We search 14 films with (11-20) faces for an ionisation energy of 5.266 eV, within 0.070 eV, and calculate the ionisation energy for one candidate at a time with PBE in Quantum ESPRESSO. Each candidate's band gap is known from earlier calculations. The values are as follows.

```
candidate             crystal structure                    film  band gap (eV)
Cd4Te3Se(11-20)                     R3m                   9.2 Å           1.31
Al4SbAs3(11-20)                     R3m                   6.2 Å           0.16
MgHgS2(11-20)                       R3m                   4.1 Å           2.48
CaAl2Si2(11-20)                   P-3m1                   4.2 Å           0.75
K2BrCl(11-20)                      R-3m                   6.9 Å           3.77
Al2Ga2BiSb2As(11-20)                  –  9 Å, As at the surface           0.69
Ga3In2As5(11-20)                    R3m                   4.2 Å           1.51
Li2TaNbO6(11-20)                    R-3                   5.2 Å           3.64
Li4IN(11-20)                       R-3m                   5.8 Å           1.73
AlCuTe2(11-20)                     R-3m                   4.0 Å           1.92
MgZn3SeS3(11-20)                    R3m                   5.9 Å           2.56
InP(11-20)                     wurtzite                   4.2 Å           2.05
GaInAsN(11-20)                        –  8 Å, As at the surface           0.52
AlGa4As5(11-20)                     R3m                   6.1 Å           0.34
```

Among films with (11-20) faces, a larger band gap mostly goes with a higher ionisation energy, according to earlier results. This guides which candidate I pick next.

We begin the search with Li2TaNbO6(11-20). Its ionisation energy comes out as 6.654 eV.

Because the result is too high, we move to a smaller band gap and choose Ga3In2As5(11-20) (1.51 eV). Its result is 5.192 eV.

From a linear estimate based on the last two results, we expect the target near a band gap of 1.62 eV. The nearest remaining candidate is Li4IN(11-20), at 1.73 eV, which yields 3.688 eV.

The rule of thumb fails for Li4IN(11-20), whose result lies further from the target. Clearly the band gap does not tell the whole story, and the search goes on. Because the result is too low, we move to a larger band gap and choose MgHgS2(11-20) (2.48 eV). Its result is 6.132 eV.

A straight line through the last two results places the target at a band gap of about 2.21 eV. Of the remaining candidates, InP(11-20) comes closest (2.05 eV), and it gives 5.601 eV.

A linear estimate from the last two results points to a band gap of about 1.78 eV. AlCuTe2(11-20) comes closest among those left, with 1.92 eV, and gives 5.249 eV.

At 5.249 eV, AlCuTe2(11-20) matches the target of 5.266 eV within the tolerance. In all, we make six runs.